For Ta5NbC6 (P-6) I look for the pressure that brings the volume per atom to 12.100 Å³ within 0.010 Å³. The runs are PBE calculations done in CP2K. The available settings are limited to 0, 1.5, 3 and 6 GPa. No other settings can be run.

The run at 6 GPa comes first and gives 11.888 Å³. The value so far is too low. Since pressure lowers the volume per atom, I move to 3 GPa, which gives 12.025 Å³. A linear estimate from the last two runs puts the target near 1.4 GPa. I run at 1.5 GPa, the closest available setting, and get 12.096 Å³. With this value inside the tolerance, the search is complete after three runs.